The goal was to identify which of 12 crystals of space group Cm that contain arsenic has a longitudinal speed of sound of 3.63 km/s to within 0.06 km/s. For this purpose, the longitudinal speed of sound was calculated with SevenNet-l3i5 in SevenNet 0.13.0, one candidate after another. The candidates and their mean nearest-neighbour distance, taken from earlier calculations, are summarised in the following table.

| candidate | mean nearest-neighbour distance (Å) |
|---|---|
| AlGa2As2P | 2.411 |
| Ga2In3Sb3As2 | 2.650 |
| AlIn4SbAs4 | 2.619 |
| AlGa2InSb3As | 2.620 |
| TaWMoAsP2 | 2.487 |
| Al7SbAs2P4 | 2.416 |
| Ga4In2AsP5 | 2.420 |
| Al3SbAs2 | 2.536 |
| In7SbAs2P4 | 2.616 |
| Ga7SbAs2P4 | 2.414 |
| Al2GaIn5As2P6 | 2.489 |
| Hf2MnAs2 | 2.551 |

Among crystals of space group Cm that contain arsenic, earlier results indicate that a larger mean nearest-neighbour distance is mostly accompanied by a lower longitudinal speed of sound. This relation was used to select the next candidate.

1. The initial calculation, for Ga2In3Sb3As2, gives 3.49 km/s.
2. This is below the target, so we turned to a crystal with a smaller mean nearest-neighbour distance, namely AlGa2InSb3As (2.620 Å), which gives 3.62 km/s.

With agreement within the tolerance, this crystal is the one sought, found after two runs.